Which of these 11 crystals of space group Cm has a volume per atom of 26.93 Å³, within 0.80 Å³? The volume per atom is calculated for one candidate at a time with PBE in GPAW.

The mean atomic mass of each candidate is known in advance and listed here.

| candidate | mean atomic mass (u) |
|---|---|
| SiGe7 | 67.06 |
| Hf2Si3GeN8 | 44.71 |
| TaWMoP3 | 92.28 |
| Ta2AsP | 116.95 |
| VMoH | 49.30 |
| MgZn6CdO8 | 41.06 |
| Ga2Pd3Sn2 | 99.45 |
| GaIn3Sb2As2 | 100.94 |
| Ge2SnTe3 | 107.80 |
| Si3Ge8Pb3 | 91.92 |
| Ti3Ge3SnC | 61.53 |

Among crystals of space group Cm, a higher mean atomic mass has mostly gone with a larger volume per atom in earlier results. That guides the choice here.

First up is SiGe7, with a volume per atom of 23.44 Å³.

The result is too low. We move to Si3Ge8Pb3, whose mean atomic mass is higher at 91.92 u, and get 26.44 Å³.

This is the crystal we were looking for, so the search stops here.